A target minimum direct gap among crystals of space group Pnma

This section searches 11 crystals of space group Pnma for one with a minimum direct gap of 1.54 eV, to within 0.10 eV. Candidates are calculated one at a time with LDA in SIESTA. The crystal structures used here had been relaxed beforehand with PBE. For all candidates the mean atomic mass is available in advance, as shown below.

| candidate | mean atomic mass (u) |
|---|---|
| CaCO3 | 20 |
| ScAlO3 | 24 |
| BaCO3 | 39 |
| Na2O | 21 |
| CaZrO3 | 36 |
| SrSnS3 | 61 |
| Cs3ClO | 90 |
| Mg3PN | 24 |
| ZrPbS3 | 79 |
| SrSnO3 | 51 |
| SrCO3 | 30 |

The choice was guided by a trend seen in earlier results for crystals of space group Pnma, namely that a higher mean atomic mass mostly comes with a smaller minimum direct gap.

Starting with CaCO3, the calculated minimum direct gap is 4.51 eV. With the result too high, SrSnS3 is chosen next for its higher mean atomic mass of 61 u. It gives 0.71 eV. By a linear estimate from the last two runs, the target lies at a mean atomic mass of about 52 u. The calculation for the nearest remaining candidate, SrSnO3 with 51 u, gives 1.60 eV. With this result the search is complete: this crystal is the one that was looked for, and it took three runs to find it.